### Screening of crystals that contain gallium for a prescribed elastic constant C12

Sought is the crystal among 11 crystals that contain gallium with an elastic constant C12 of 143.5 GPa, within 5.0 GPa. The elastic constant C12 is calculated one candidate at a time with PET-OMAD-S+D3(BJ) in UPET. Values of formation energy already calculated for the candidates are collected in the following table.

```
candidate    structure  formation energy (eV/atom)
Al2GaSbAs2       I-4m2                      -0.194
YScGa2N4          R-3m                      -1.134
GaAlP2           P-4m2                      -0.440
Sc2GaIn2N5         R3m                      -0.890
LiGaSe2          P-3m1                      -0.797
YAl2GaN4         P-42m                      -1.190
AlGa3B4P4N4      P-6m2                      -0.171
Ga2InSb3          P3m1                      -0.024
Ga5In2P7           R3m                      -0.285
Ga6As5P           P3m1                      -0.277
GaInSb2           P3m1                      -0.005
```

The choice is guided by a trend seen in earlier results for crystals that contain gallium: as the formation energy rises, the elastic constant C12 mostly falls. For LiGaSe2, the first candidate, the elastic constant C12 comes out as 52.4 GPa. Too low. A lower formation energy is chosen next, that of YAl2GaN4 (-1.190 eV/atom), which yields 149.0 GPa. From a straight line through the two latest results, a formation energy of about -1.168 eV/atom is expected. Of the remaining crystals, YScGa2N4 (-1.134 eV/atom) is nearest, giving 158.2 GPa. The value for YScGa2N4 departs from the target despite the rule of thumb, indicating that the formation energy is not decisive by itself. The search proceeds. Since the value is too high, Sc2GaIn2N5 is calculated next for its higher formation energy of -0.890 eV/atom. The result is 146.3 GPa. With four runs made in total, this crystal is identified as the one sought.